# Matching a given formation energy among crystals that contain gallium

Calculations with r2SCAN+rVV10+SOC in the unnamed code are used to identify, among 9 crystals that contain gallium, a crystal with a formation energy of -0.76 eV/atom, within 0.03 eV/atom. Candidates are taken one at a time. Earlier calculations give the following values of mean nearest-neighbour distance for the candidates.

\begin{tabular}{lrr}
\hline
candidate & structure & mean nearest-neighbour distance (Å) \\
\hline
GaInAg2 & P4/mmm & 2.9384 \\
YSc2Ga2N5 & Imm2 & 2.1744 \\
Mg2GaAuS4 & I-42m & 2.3456 \\
GaCuS2 & I-42d & 2.2844 \\
Ga3InSe4 & P3m1 & 2.4968 \\
Ga3InS4 & P3m1 & 2.3795 \\
Ga2Cu2TeS3 & C2 & 2.3262 \\
GaCuTe2 & I-42d & 2.5759 \\
Ga2Cu2Te3S & C2 & 2.3996 \\
\hline
\end{tabular}

Earlier results for crystals that contain gallium show that a larger mean nearest-neighbour distance mostly goes with a higher formation energy. This tendency guided the choice of candidates.

For the first candidate, GaCuTe2, the formation energy comes out as -0.31 eV/atom. To lower the result, a candidate with a smaller mean nearest-neighbour distance is selected: Ga2Cu2TeS3 (2.3262 Å), giving -0.62 eV/atom. The straight line through the two latest results indicates a mean nearest-neighbour distance of about 2.2134 Å. Among those left, YSc2Ga2N5, at 2.1744 Å, is nearest. It yields -1.29 eV/atom. By a straight line through the last two points, the target corresponds to a mean nearest-neighbour distance of about 2.2945 Å. GaCuS2, with 2.2844 Å, is the closest of the remaining crystals and gives -0.77 eV/atom. GaCuS2 yields -0.77 eV/atom, which satisfies the target of -0.76 eV/atom, and the search ends after four runs.